Which of 13 crystals that contain tantalum has a mean nearest-neighbour distance of 2.6215 Å, to within 0.0200 Å? To answer this, candidates are calculated one after another with rev-vdW-DF2 in VASP.

The candidates are listed below together with their mean atomic mass, which is known beforehand.

| candidate | mean atomic mass (u) |
|---|---|
| TaI2Cl2 (Immm) | 101.13 |
| Ta2W4CN5 (Cm) | 98.28 |
| TaWMo2Se8 (P-6m2) | 99.04 |
| TaNbTe2Se2 (P-6m2) | 114.50 |
| TaPt2MoSe8 (P-6m2) | 108.24 |
| HfTaNbSe6 (P3m1) | 102.91 |
| TaMoS4 (Pm) | 67.52 |
| Zr2HfTaSe8 (P2/m) | 97.80 |
| ScTaS6 (Pm) | 52.28 |
| Ta3NbSe8 (Imm2) | 105.63 |
| TaMo3Te6S2 (P-6m2) | 108.21 |
| TaPbC2 (P3m1) | 103.04 |
| TaCrTe4 (P-6m2) | 123.89 |

Since earlier results for crystals that contain tantalum show a larger mean nearest-neighbour distance mostly where the mean atomic mass is higher, the candidates are chosen with this in view.

1. TaMo3Te6S2 is calculated first. Its mean nearest-neighbour distance is 2.6529 Å.
2. This is too high, so a crystal with a lower mean atomic mass is taken next. The choice is Ta3NbSe8, with a mean atomic mass of 105.63 u, and it gives 2.6025 Å.

Ta3NbSe8 meets the target with 2.6025 Å, after two runs.